Among 16 films with (010) faces that contain silicon, the aim was to find one with a work function of 3.64 eV within 0.07 eV. The work function was calculated for one candidate at a time with PBEsol in Quantum ESPRESSO.

For each candidate, the mean nearest-neighbour distance was already available from earlier calculations and is listed here.

```
candidate        crystal structure                    film  mean nearest-neighbour distance (Å)
Ca2MgSi2Pb(010)                  –  9 Å, Pb at the surface                               2.8175
TiMoSi2(010)                P2_1/m                   8.0 Å                               2.4589
CoNiSi(010)                   Pnma                   7.3 Å                               2.2660
La2HgSi2Pb(010)               Imm2                   9.1 Å                               2.7454
TaWSi4(010)                   Cmmm                  15.9 Å                               2.5751
VCo2NiSi2(010)              P2_1/m                   7.1 Å                               2.2591
LaSi(010)                     Pnma                   5.9 Å                               2.7534
TiTaSi4(010)                  Amm2                   3.5 Å                               2.4696
ZrTiSi2(010)                Pmn2_1                  20.1 Å                               2.5089
NiPtSi2(010)                Pmc2_1                  17.3 Å                               2.3158
Pd2SiGe(010)                Pmc2_1                  12.3 Å                               2.4370
ZrHfSi2(010)                Pmc2_1                  15.7 Å                               2.5604
TiSi(010)                     Cmmm                  16.4 Å                               2.6234
ZrTiSi4(010)                   P-1                   5.0 Å                               2.4679
NiPtSiGe(010)               Pmc2_1                   5.9 Å                               2.3230
TiNbSi4(010)                  Amm2                   3.5 Å                               2.4616
```

Candidates were selected using the trend found earlier for films with (010) faces that contain silicon: a larger mean nearest-neighbour distance mostly came with a smaller work function.

The first candidate was Ca2MgSi2Pb(010), for which the work function came out as 3.49 eV. The value was below the target. A crystal with a smaller mean nearest-neighbour distance, LaSi(010) at 2.7534 Å, was calculated next and yielded 3.08 eV. With LaSi(010), the value departed from the target, contrary to the guide. Since the mean nearest-neighbour distance was evidently not the only influence, more candidates were tried. The next candidate, TiSi(010), was chosen for its smaller mean nearest-neighbour distance of 2.6234 Å, because the previous value was too low. It gave 3.66 eV. With this result, the crystal that was looked for had been found.